The task is to identify which of 8 crystals of three elements has an effective hole mass of 0.38 mₑ, within 0.03 mₑ. The effective hole mass is calculated for one candidate at a time with PBEsol+D3(BJ) in GPAW 26.7.0. The geometries were taken from an earlier relaxation with PBEsol. The table below lists the band gap of each candidate, as known from earlier calculations.

```json
[
  {"candidate": "CsCu2I3 (Cmcm)", "band gap (eV)": 1.85},
  {"candidate": "InAlN2 (P3m1)", "band gap (eV)": 0.93},
  {"candidate": "NaLiSe2 (P6_3/mmc)", "band gap (eV)": 0.31},
  {"candidate": "BaCaH4 (Pmn2_1)", "band gap (eV)": 2.11},
  {"candidate": "MgZn4Se5 (R3m)", "band gap (eV)": 1.37},
  {"candidate": "Ca2PI (R-3m)", "band gap (eV)": 1.48},
  {"candidate": "Al3SbAs2 (P3m1)", "band gap (eV)": 0.66},
  {"candidate": "Cd3Te2Se (Imm2)", "band gap (eV)": 0.47}
]
```

Within crystals of three elements, earlier results show a larger effective hole mass for most of those with a larger band gap. This serves as a guide in choosing among the candidates.

A first calculation, for CsCu2I3, gives 0.90 mₑ. Since the result exceeds the target, the next candidate should have a smaller band gap. This is InAlN2 (0.93 eV), which gives 0.40 mₑ. This crystal meets the target of 0.38 mₑ within the tolerance and is the one sought.